Among 10 crystals that contain aluminium, one with a density of 5.279 g/cm³ to within 0.300 g/cm³ is sought. Candidates are calculated one after another, using AM05 in VASP.

For each candidate, the mean atomic mass is known in advance. The values are as follows.

```
candidate,mean atomic mass (u)
Sc2AlC2 (I4/mmm),28.2
LiAlO2 (I-42d),16.5
AlNiAgPt (Pmmm),97.2
AlCuRu2 (I-4m2),73.2
Al2GaInN4 (Cm),36.8
AlCuS2 (I-42d),38.7
Al4Ni3Cu2Pt (P3m1),60.6
TiAlWMo (F-43m),88.7
ZrHfAl6 (Cmcm),54.0
TaAlIr2 (P4/mmm),148.1
```

Within crystals that contain aluminium, earlier results associate a higher mean atomic mass mostly with a higher density, which guides the choice.

1. For the first candidate, AlCuRu2, the density comes out as 9.377 g/cm³.
2. This is above the target, so a crystal with a lower mean atomic mass is taken next: Al2GaInN4, with a mean atomic mass of 36.8 u. It gives 5.148 g/cm³.

With this result the target of 5.279 g/cm³ is met within the tolerance, and the search among the crystals ends here.